Here is our question. Which of 12 bismuth-doped crystals has a change in volume per atom of 2.86 %, within 0.10 %? We calculate the change in volume per atom for one candidate at a time, using PBE in VASP 6.6.1. Earlier calculations give the distance to the site's neighbours of each candidate. The table below lists these values.

| candidate | crystal structure | defect | mean distance to neighbours (Å) |
|---|---|---|---|
| TiZnO3 | R-3 | Bi-doped, cell of 40 atoms | 2.25 |
| Cd3SeS2 | C2 | Bi-doped, cell of 24 atoms | 3.23 |
| CaZn2Sb2 | P-3m1 | Bi-doped, cell of 30 atoms | 3.21 |
| Zr2TiN3 | I4/mmm | Bi-doped, cell of 30 atoms | 2.39 |
| Si7Ge2C3 | Cm | Bi-doped, cell of 36 atoms | 2.61 |
| AlGa2As2N | Imm2 | Bi-doped, cell of 30 atoms | 2.64 |
| HfGeSn2O8 | Cmm2 | Bi-doped, cell of 24 atoms | 2.22 |
| Cd3TeSe2 | P3m1 | Bi-doped, cell of 24 atoms | 2.88 |
| Hf3Sb | P6_3/mmc | Bi-doped, cell of 24 atoms | 3.17 |
| Mg2SiSnN4 | I-4 | Bi-doped, cell of 32 atoms | 2.39 |
| W3Si5Ge | Fmm2 | Bi-doped, cell of 27 atoms | 2.77 |
| Ca3TeC | Pm-3m | Bi-doped, cell of 35 atoms | 3.52 |

Earlier work on bismuth-doped crystals gives us a hint. If the distance to the site's neighbours is larger, the change in volume per atom is mostly smaller. We follow this hint when choosing.

The search starts at Bi-doped Hf3Sb. There the change in volume per atom is 0.80 %. The value lies below the target. The next candidate should have a smaller distance to the site's neighbours. Bi-doped AlGa2As2N has 2.64 Å, and it gives 2.42 %. This result is too low. So we pick a crystal with a smaller distance to the site's neighbours. We choose Bi-doped Si7Ge2C3, whose distance to the site's neighbours is 2.61 Å. It gives 2.21 %. Here the rule of thumb fails. Bi-doped Si7Ge2C3 moved us away from the target. The distance to the site's neighbours does not explain everything. We continue. Since the result falls short of the target, the next candidate should have a smaller distance to the site's neighbours. This is Bi-doped Zr2TiN3 (2.39 Å), which gives 2.90 %. So this crystal matches the target of 2.86 %. We can stop the search now.